Among 12 crystals of space group R-3m, a crystal with a band gap of 1.33 eV is sought, within a tolerance of 0.20 eV. Each candidate is calculated in turn, with vdW-DF-cx in Quantum ESPRESSO. All calculations start from geometries relaxed with PBE.

For all candidates, the mean atomic mass is available in advance. The values are as follows.

| candidate | mean atomic mass (u) |
|---|---|
| NaLiBi2F12 | 42.24 |
| ZrTaC2 | 74.05 |
| Al3Cu | 36.12 |
| CuMo3 | 87.85 |
| CsNaF2 | 48.47 |
| Pb2TeSe | 155.24 |
| NaLiSb2F12 | 31.34 |
| ZrTaGe2 | 104.36 |
| NaScF4 | 23.99 |
| NaLiP2F12 | 19.99 |
| Sn2TeSe | 111.00 |
| Sc2In3N5 | 50.44 |

For crystals of space group R-3m, previous results indicate that the band gap is mostly smaller when the mean atomic mass is higher. This is used to order the candidates. For ZrTaGe2, the first candidate, the calculation gave 0.00 eV. The result falls short of the target. The next candidate is therefore CuMo3, whose mean atomic mass is lower at 87.85 u. Its result was 0.00 eV. The value lies below the target. The next calculation was for ZrTaC2, which has a lower mean atomic mass (74.05 u), and the result was 0.00 eV. As the value is too low, the search moved to a lower mean atomic mass, choosing Sc2In3N5 (50.44 u). The calculation gave 1.24 eV. The result matches the target of 1.33 eV, so this is the crystal that was looked for. The search took four runs.